We have 9 crystals of space group P-6m2 and want one with a density of 6.52 g/cm³, give or take 0.20 g/cm³. Each candidate gets its own MACE-MPA-0 calculation in MACE. The mean atomic mass of every candidate is already known, as the table below lists.

```
candidate	mean atomic mass (u)
Tl3BrCl2	127.32
Ag2AuSn	132.85
Au3Pd3Sn2	143.45
YMn6Ge4Sn2	72.81
YMn6GeSn5	83.44
Al3Cu3Ir2	82.00
CoRu3	90.54
Ti12TlCd2Sn	70.14
Al3Ni	34.91
```

Earlier data on crystals of space group P-6m2 suggest that the mean atomic mass and the density rise together: a higher mean atomic mass mostly comes with a higher density. The choice of candidates follows this.

1. The first candidate is CoRu3, and its density comes out at 11.35 g/cm³.
2. That is too high, so we pick a crystal with a lower mean atomic mass: Ti12TlCd2Sn, with 70.14 u. It gives 6.47 g/cm³.

The result meets the target of 6.52 g/cm³, so this crystal is the answer.